Which of 13 crystals that contain hafnium has a longitudinal speed of sound of 7.389 km/s, within 0.070 km/s? The longitudinal speed of sound is calculated for one candidate at a time with PET-OMat-S in UPET. Known values of mean atomic mass for the candidates are as follows.

| candidate | structure | mean atomic mass (u) |
|---|---|---|
| ZrHfCo4 | F-43m | 84.2 |
| HfPbO3 | cubic perovskite | 86.7 |
| ZrHfTi2Si8 | C222 | 49.2 |
| HfTiCr2N4 | P2/m | 48.3 |
| HfWSi4 | Amm2 | 79.1 |
| HfVN2 | R3m | 64.4 |
| HfCoIr2Si4 | Pm | 91.8 |
| HfPtRuSi2 | I-4m2 | 106.2 |
| Hf2Ta3CN4 | Cm | 96.8 |
| HfVSiC | R3m | 67.4 |
| ZrHf4N5 | Immm | 87.5 |
| Hf2TiVMo8 | P-4m2 | 101.9 |
| HfTi2MoSi4 | Pm | 60.3 |

Among crystals that contain hafnium, a higher mean atomic mass has mostly gone with a lower longitudinal speed of sound in earlier results. The choice of candidates follows this rule.

For HfPtRuSi2, the first candidate, the longitudinal speed of sound comes out as 5.239 km/s. Since the value is too low, ZrHfTi2Si8 follows, with its lower mean atomic mass of 49.2 u. The result is 6.854 km/s. Too low, so the search turns to a lower mean atomic mass, choosing HfTiCr2N4 (48.3 u), which gives 7.377 km/s. This crystal is therefore the one sought, and the search ends.